Search over biaxial strain in the (100) plane for a target mean nearest-neighbour distance of Zr2HfTiSi4 (Pm)

For Zr2HfTiSi4 (Pm), the biaxial strain in the (100) plane is sought at which the mean nearest-neighbour distance equals 2.564 Å to within 0.001 Å. The runs were made in GPAW with PBEsol. The runs are limited to 0, +0.8, +1.6 and +2.4 %, and no other settings can be calculated.

A first run was made at +2.4 %, giving 2.578 Å. The result so far is too high. Given that stretching a crystal usually moves its atoms apart, the appropriate next setting is +0.8 %, and the value obtained with it is 2.563 Å.

The value is accepted, since it falls within the tolerance of the target. The search ends after two runs. From interpolation between the runs, exactly 2.564 Å is estimated to occur at about +0.907 %.